We want the mean nearest-neighbour distance of ZnIn2SnO6 (P-6m2) to be 2.068 Å, within 0.001 Å. The question is which pressure gives this. Calculations with PBE in SIESTA 5.4.2 answer it. Only the following settings can be computed: 0, 1.5, 3 and 4.5 GPa.

The first run is at 0 GPa. It gives 2.074 Å. The value so far is too high. We know that pressure usually brings the atoms closer together. So the next setting is 1.5 GPa, on the side this points to. It gives 2.068 Å. This value is close enough to the target of 2.068 Å. The search stops here.